### Finding a chosen electron affinity in one of the films with (11-20) faces that contain sulfur

Candidates: 12 films with (11-20) faces that contain sulfur. Wanted: an electron affinity of 4.07 eV, tolerance 0.05 eV. The electron affinity is computed candidate by candidate with LDA in GPAW. The crystal structures were relaxed beforehand with r2SCAN. Known band gaps from earlier calculations, listed by candidate:

```
candidate          crystal structure    film  band gap (eV)
Cd2HgTeS2(11-20)                P3m1   8.6 Å           1.06
Mg3HgSe2S2(11-20)               P3m1  10.4 Å           1.67
GeSnSeS(11-20)                   R3m   8.0 Å           0.86
CdS(11-20)                  wurtzite   8.3 Å           1.69
Ca3SeS2(11-20)                 P-6m2  10.0 Å           1.91
CuSiAsS(11-20)                   R3m   9.4 Å           0.31
YTlS2(11-20)                    R-3m   5.9 Å           0.88
Zn2BeS3(11-20)                  P3m1   7.3 Å           2.83
Hg2TeS(11-20)                    R3m   8.8 Å           0.70
CdZnS2(11-20)                   P3m1   7.9 Å           1.96
ZnHgSeS(11-20)                   R3m   8.1 Å           1.14
CdPbTeS(11-20)                   R3m   8.4 Å           1.09
```

The search relies on earlier results for films with (11-20) faces that contain sulfur. In these, the electron affinity is mostly smaller where the band gap is larger.

First: YTlS2(11-20). Result: 3.64 eV. The result is below the target. Hg2TeS(11-20) has a smaller band gap (0.70 eV) and is tried next. It gives 4.73 eV. Linear estimate: band gap about 0.81 eV. Closest left: GeSnSeS(11-20), at 0.86 eV. Value: 4.10 eV. This is the crystal the search was for. The search ends.